Among 11 crystals of space group P2/m, we seek one whose density is 3.977 g/cm³ within 0.100 g/cm³, calculating candidates one by one with r2SCAN+D3(BJ) in VASP 6.6.1.

The following table lists the known mean atomic mass of all candidates.

| candidate | mean atomic mass (u) |
|---|---|
| VSbS4 | 50 |
| HfSnSe4 | 102 |
| ZrSi3S8 | 36 |
| TiPtTe4 | 126 |
| PtSnS4 | 74 |
| ZrTiSe4 | 76 |
| HfSnSe2S2 | 87 |
| NbAlAs2Br2 | 72 |
| ZrHfNb2Se8 | 91 |
| ZrTaS4 | 67 |
| MgZnI4 | 100 |

In earlier results for crystals of space group P2/m, the mean atomic masses and densities have mostly risen together, a higher mean atomic mass usually meaning a higher density. The selection follows this pattern. The first candidate is ZrTaS4, whose density comes out at 5.323 g/cm³. As the result exceeds the target, the next candidate should have a lower mean atomic mass. ZrSi3S8, with 36 u, yields 3.110 g/cm³. A straight line through the last two results puts the target at a mean atomic mass of about 48 u. Of the remaining candidates, VSbS4 comes nearest (50 u), and it gives 3.961 g/cm³. As the value lies within the tolerance of the target, this crystal is the one sought, found after three runs.